For CdTe (zinc blende), we searched for the share of Te replaced by Se yielding a bulk modulus of 45.27 GPa within 0.40 GPa, with each run calculated at the revPBE+D3(BJ) level in CP2K. Runs can be carried out only at 0, 25, 50, 75 and 100 %, with no intermediate settings.

At 50 %, the initial run returns 47.14 GPa. The result lies above the target. Because the direction of change is not yet known, a second run at 75 % was performed, which gives 49.45 GPa.

The linear estimate based on the last two runs is about 30 %, and the closest setting that can be used, 25 %, gives 45.28 GPa. The result lies close enough to 45.27 GPa to fall within the tolerance, and no further runs are needed.

For completeness, every run discussed in this section is collected in the following table in chronological order.

| share replaced (%) | bulk modulus (GPa) |
|---|---|
| 50 | 47.14 |
| 75 | 49.45 |
| 25 | 45.28 |